# Solution: choosing one of the crystals of four elements by its effective electron mass

The task is to pick from 11 crystals of four elements one whose effective electron mass is 0.265 mₑ, to within 0.030 mₑ. I run optB88-vdW calculations in SIESTA for one candidate after another. All structures were first relaxed with r2SCAN, and I used them as they were.

From earlier calculations, the candidates have the following band gaps.

```
candidate,band gap (eV)
Zn3TeSeS (Imm2),1.201
KLaSn2O6 (I-42m),1.520
Ba3SrCa2O6 (P-62m),2.671
Ba2SrTi3O9 (Cm),2.114
Sr2HfPbO6 (Fm-3m),2.534
YSc2In2N5 (Imm2),1.004
SrTiAl2O6 (R32),1.887
Si2GeSn3O12 (P2),2.531
YScAlN3 (C2/m),0.380
ZrSi2GeO8 (P3),4.801
Cd3TeSeS (Imm2),0.508
```

Earlier results for crystals of four elements show that those with a larger band gap mostly have a larger effective electron mass. I use this to choose the next candidate. First I calculate Ba2SrTi3O9: 0.816 mₑ. The value is too high, so the next candidate is Cd3TeSeS, with a smaller band gap of 0.508 eV. It yields 0.060 mₑ. A linear estimate from the last two results gives a band gap of about 0.943 eV. The closest remaining candidate is YSc2In2N5 (1.004 eV), which yields 0.286 mₑ. That matches the target of 0.265 mₑ within the tolerance, so I stop here.